Let me now determine at which biaxial strain in the (010) plane the density of TaCo4Ni2Mo (Amm2) equals 11.872 g/cm³ to within 0.020 g/cm³. I calculate it with LDA, running VASP. The runs I have available cover -0.8, 0, +0.8 and +1.6 % and nothing in between.

At 0 % I obtain 11.751 g/cm³. So far the result is too low, and I know that stretching a crystal usually lowers its density. That points me to -0.8 %. It gives 11.860 g/cm³. This is close enough to the target of 11.872 g/cm³, and the search ends after two runs.